Which of 11 films with (100) faces reaches a minimum direct gap of 2.26 eV, within 0.08 eV? To answer this, the minimum direct gap is calculated with LDA in Quantum ESPRESSO, one candidate after another.

The table below gives the mean nearest-neighbour distance of the candidates, taken from earlier calculations.

```
candidate      crystal structure                     film  mean nearest-neighbour distance (Å)
GaIn2P3(100)                Imm2                    4.0 Å                                2.344
GaIn2As3(100)              I-4m2                    4.2 Å                                2.482
Ga3InO6(100)                   –  12 Å, In at the surface                                1.863
ZnHgF4(100)                 Cmmm                   14.0 Å                                2.043
SnPb4Se5(100)             I4/mmm                    8.5 Å                                2.812
GaAlP2(100)                P-4m2                    5.8 Å                                2.322
IrSbS(100)                Pmn2_1                    3.8 Å                                2.353
Al2O3(100)                  C2/m                    5.7 Å                                1.777
MgZn2O3(100)                C2/m                    8.9 Å                                2.012
ZrTiO4(100)                 P2_1                   14.5 Å                                1.944
SiGeO4(100)               Pmn2_1                    6.9 Å                                1.748
```

The choice of candidates is guided by earlier results for films with (100) faces, in which the minimum direct gap is mostly smaller where the mean nearest-neighbour distance is larger.

Starting with Al2O3(100), the calculation gives a minimum direct gap of 4.44 eV.

With the value too high, the next choice is IrSbS(100), which has a larger mean nearest-neighbour distance of 2.353 Å and gives 0.52 eV.

From a straight line through the last two results, the target should correspond to a mean nearest-neighbour distance of roughly 2.097 Å, and the nearest remaining candidate, ZnHgF4(100) with 2.043 Å, gives 1.28 eV.

Because the value is below the target, Ga3InO6(100) is tried next, since its mean nearest-neighbour distance of 1.863 Å is smaller. It returns 2.24 eV.

It follows that this is the crystal being looked for, found after four runs.